Finding a crystal with a target density among crystals of space group Cm

We screen 10 crystals of space group Cm for a density of 4.3 g/cm³, allowing 0.1 g/cm³, with sequential PBEsol calculations in VASP. For every candidate, the mean atomic mass is already known and appears in the table below.

| candidate | mean atomic mass (u) |
|---|---|
| Ga2In4As3P3 | 76.37 |
| Al6Ni3PtRu2 | 61.27 |
| ZnCd9Hg2S12 | 77.62 |
| ZrGePb2N4 | 79.29 |
| Li2HgSiTeSe3 | 75.88 |
| Si3GeO8 | 23.74 |
| TaNb3Sb2As2 | 106.63 |
| Cd3PbSe2S2 | 95.81 |
| Sc2Al3InCd3O12 | 38.80 |
| ScIn5N6 | 58.59 |

The choice follows a trend from earlier results: among crystals of space group Cm, a higher mean atomic mass mostly comes with a higher density. Our first calculation, for TaNb3Sb2As2, gives 9.4 g/cm³. The value exceeds the target. We therefore choose Si3GeO8, whose mean atomic mass is lower at 23.74 u, and obtain 4.3 g/cm³. The value matches the target of 4.3 g/cm³ within the tolerance, so this crystal ends the search after two runs.